**Reaching a set volume per atom in ZrB2 (P6/mmm) by adjusting the share of Zr replaced by Ta**

At which share of Zr replaced by Ta does the volume per atom of ZrB2 (P6/mmm) come to 9.49 Å³, within 0.05 Å³? Calculations with PBE in GPAW answer this. At present, the runs are limited to 0, 33.3, 66.7 and 100 %.

The search opens with a run at 33.3 %, which gives 9.86 Å³.

This is too high, and one run does not show which way to go, so a second run follows at 66.7 %. It gives 9.52 Å³.

With the target of 9.49 Å³ met within the tolerance, the search ends.